Task: among 9 crystals of space group R3m, find one with an estimated Vickers hardness of 7.8 GPa, within 0.1 GPa. I compute one candidate at a time, using PBEsol in VASP.

The volume per atom of every candidate is already known from earlier calculations. I list them here.

| candidate | volume per atom (Å³) |
|---|---|
| AlInP2 | 22.80 |
| Al2AsP | 21.66 |
| In4As3P | 27.52 |
| Ga4In3Sb7 | 31.19 |
| Ga3In2As2P3 | 23.21 |
| AlGa4P5 | 20.16 |
| Ga2PN | 15.54 |
| AlGa4Sb2As3 | 25.16 |
| Al4Sb3As | 27.70 |

For crystals of space group R3m, I know from earlier results that the estimated Vickers hardness is mostly lower when the volume per atom is larger. I pick candidates accordingly.

Ga3In2As2P3 comes first. It gives 5.8 GPa. That is below the target. Next is Ga2PN, with a smaller volume per atom of 15.54 Å³. Result: 8.6 GPa. That is above the target. Next is AlGa4P5, with a larger volume per atom of 20.16 Å³. Result: 7.8 GPa. That is the crystal sought. I needed three runs to find it.